## Searching crystals of space group I-4m2 for a target band gap

The aim is to find, among 10 crystals of space group I-4m2, a crystal whose band gap is 0.71 eV within 0.06 eV. We use HSE06 in VASP and calculate one candidate at a time. All calculations start from structures relaxed with PBE.

The mean atomic mass is already known for every candidate and is listed below.

```
candidate	mean atomic mass (u)
CdHg2Te2Se	141
Al5As4P	47
In3Sb2P	103
RbMg2AsS	48
Hg5TeSe2S2	135
Al3Sb2As	67
Ga3Sb2P	81
MgHg2Te2Se	127
Cd5TeSe4	101
GeSb2Te4	118
```

The choice is guided by a trend seen in earlier results for crystals of space group I-4m2: a higher mean atomic mass mostly means a smaller band gap.

We start with In3Sb2P, which gives 0.19 eV. That falls short. A crystal with a lower mean atomic mass is next, namely Ga3Sb2P at 81 u, giving 0.69 eV. So this is the crystal that matches the target of 0.71 eV, and the search ends.